### Dependence of the mean nearest-neighbour distance of VW3S8 (P-6m2) on biaxial strain in the (0001) plane

For VW3S8 (P-6m2), the biaxial strain in the (0001) plane is adjusted until the calculated mean nearest-neighbour distance lies within 0.0007 Å of 2.3776 Å. All runs use PBE+D3(BJ) in GPAW 26.7.0. The set of permitted settings is restricted to -2.25, -1.5, -0.75 and 0 %.

Run 1: at 0 %, result 2.3922 Å.

The setting -1.5 % is chosen next, since the value so far is too high and stretching a crystal usually moves its atoms apart. The calculation at -1.5 % gives 2.3823 Å.

A straight line through the two most recent runs puts the target at roughly -2.21 %. The next run uses -2.25 %, the closest possible setting, and yields 2.3777 Å.

With this result the target of 2.3776 Å is reached within the tolerance, and the search stops.